Minimum direct gap of MgPbS2 (Pmmn) as a function of strain along [100] under uniaxial stress

Aim: to find the strain along [100] under uniaxial stress at which the minimum direct gap of MgPbS2 (Pmmn) reaches 1.343 eV, within 0.009 eV. Method: PBEsol calculations in FLEUR MaX-R8.1. The available settings are limited to -2, -1, 0, +1 and +2 %, and each run uses one of these.

The first run is made at 0 % and gives 1.436 eV. The value exceeds the target, and one run does not show which way to go, so −2 % is tried next. It gives 1.340 eV. With this result inside the tolerance, the search is concluded.